In this exercise we ask at which biaxial strain in the (0001) plane the minimum direct gap of SiGe9 (R3m) reaches 0.662 eV, within 0.009 eV. We answer it with r2SCAN calculations in VASP. Keep in mind that results can be obtained for -1.5, -1, -0.5 and 0 % only, so those are the settings we can check.

The first run, at 0 %, gives 0.538 eV.

We began at one end of the range and got a value below the target. The search can only continue in one direction now. Trying -1 % gives 0.662 eV. This meets the target of 0.662 eV within the tolerance, which took two runs in all.